Locating the biaxial strain in the (001) plane that yields a desired density for C (diamond)

The aim is a density of 3.604 g/cm³ (tolerance 0.010 g/cm³) for C (diamond), to be reached by varying the biaxial strain in the (001) plane. Calculations use PBEsol in VASP. Calculations are available only at -2, -1, 0, +1 and +2 %.

A first calculation at 0 % returns 3.546 g/cm³. -1 % is chosen next because the value is too low and stretching a crystal usually lowers its density. This run gives 3.609 g/cm³. No further adjustment is required, as this result meets the tolerance.